Target: a minimum direct gap of 3.437 eV for AlGaO3 (R-3), within 0.060 eV. The setting to vary is the biaxial strain in the (0001) plane. All runs use PBEsol in VASP. Settings are fixed in advance. They are -3, -1.5, 0, +1.5 and +3 %, and runs are possible at these only.

At 0 %, the first calculation gives 4.189 eV. Too high so far. To find the direction, the next run is at −3 %. The result is 4.555 eV. The change made things worse. A run on the opposite side, at +1.5 %, gives 3.806 eV. The last two runs define a straight line. It meets the target near +3.7 %. The run is made at +3 %, the nearest setting, and gives 3.423 eV. That is close enough to 3.437 eV. No further runs are needed.